A search of single layers for a given ionisation energy

Which of 10 single layers has an ionisation energy of 5.686 eV, within 0.040 eV? To find out, the ionisation energy was calculated for one candidate after another with HSE03 in VASP. All structures had first been relaxed with r2SCAN, and these relaxed structures were then used for the calculations. The table below lists the band gap of each candidate, taken from earlier calculations.

| candidate | band gap (eV) |
|---|---|
| SnSeS | 1.545 |
| PbO | 3.516 |
| GaInTe2 | 2.010 |
| ZrSeS | 1.379 |
| Ga2InTe3 | 2.015 |
| ZrSn2S6 | 1.652 |
| ZrSn2Se6 | 0.847 |
| GeSeS | 0.593 |
| PtSnSe2S2 | 1.906 |
| GaIn5Te6 | 1.942 |

Earlier results for single layers show that those with a larger band gap mostly have a lower ionisation energy, and this was used to guide the choice of candidates. For the first candidate, SnSeS, the ionisation energy is 6.619 eV. As this is too high, a crystal with a larger band gap was needed, and PbO, at 3.516 eV, gives 5.319 eV. As this is too low, a crystal with a smaller band gap was needed, and GaInTe2, at 2.010 eV, gives 5.680 eV. This lies close enough to the target of 5.686 eV, so the search ended with this crystal after three runs.